The question here is which of 13 crystals of space group P4/mmm has a maximum zone-centre phonon frequency without LO shift of 381.2 cm⁻¹, within 20.0 cm⁻¹. The maximum zone-centre phonon frequency without LO shift is calculated with SevenNet-0 in SevenNet, one candidate at a time. We begin from the mean nearest-neighbour distance of each candidate, known from earlier calculations and shown in the table below.

```json
[
  {"candidate": "Al2PtIr", "mean nearest-neighbour distance (Å)": 2.63},
  {"candidate": "Sr3Ru2SnO9", "mean nearest-neighbour distance (Å)": 2.16},
  {"candidate": "BaCaRu2O6", "mean nearest-neighbour distance (Å)": 2.14},
  {"candidate": "Cd2Co6CN", "mean nearest-neighbour distance (Å)": 2.04},
  {"candidate": "FeNi6Pt", "mean nearest-neighbour distance (Å)": 2.49},
  {"candidate": "TiGe2SnO6", "mean nearest-neighbour distance (Å)": 2.10},
  {"candidate": "Mg6GaSn", "mean nearest-neighbour distance (Å)": 3.08},
  {"candidate": "CeWPb2S6", "mean nearest-neighbour distance (Å)": 2.58},
  {"candidate": "BaCa2PbO", "mean nearest-neighbour distance (Å)": 2.77},
  {"candidate": "ZrTaPb2O6", "mean nearest-neighbour distance (Å)": 2.22},
  {"candidate": "ZrHf2NbN4", "mean nearest-neighbour distance (Å)": 2.21},
  {"candidate": "Ca2HfRuO6", "mean nearest-neighbour distance (Å)": 2.15},
  {"candidate": "Ca2CeWS6", "mean nearest-neighbour distance (Å)": 2.57}
]
```

The choice is guided by a trend seen in earlier results for crystals of space group P4/mmm: a larger mean nearest-neighbour distance mostly comes with a lower maximum zone-centre phonon frequency without LO shift. We begin with ZrTaPb2O6, which gives 603.1 cm⁻¹. Since the result is too high, we move to Ca2CeWS6, whose mean nearest-neighbour distance of 2.57 Å is larger. Its result is 381.7 cm⁻¹. This crystal is the one we were looking for, found after two runs.